## Screening crystals that contain tantalum for a target mean nearest-neighbour distance

We looked for a crystal with a mean nearest-neighbour distance of 2.16 Å, give or take 0.02 Å, among 15 crystals that contain tantalum. Candidates were calculated one by one with AM05 in VASP. Here is the mean atomic mass of every candidate, known beforehand:

| candidate | structure | mean atomic mass (u) |
|---|---|---|
| Ta3CrC2 | P6_3/mmc | 103 |
| TaN | rock salt | 97 |
| TaNbAsP | Cm | 95 |
| TaMo3 | Cmmm | 117 |
| Ti3Ta2Nb3C4 | P3m1 | 69 |
| TaAlNiRu | P4mm | 92 |
| Ta2VCN2 | Amm2 | 75 |
| TaAl2CoNi2 | Amm2 | 69 |
| TiTaCN | R3m | 64 |
| LiTaNCl | P-6m2 | 59 |
| Ti2TaNbRu4 | Pmmm | 97 |
| Ta3Mn3Sn2 | P-6m2 | 118 |
| TaNbS8 | P422 | 53 |
| TaN | WC type | 97 |
| TiTaRu2 | P4/mmm | 108 |

Earlier results for crystals that contain tantalum show that those with a higher mean atomic mass mostly have a larger mean nearest-neighbour distance. This helps decide which candidate to try next.

The search begins with Ta3Mn3Sn2, at 2.69 Å. Too high. We move to a lower mean atomic mass and try Ti3Ta2Nb3C4 (69 u), which gives 2.15 Å. This is the crystal the search was after, found after two runs.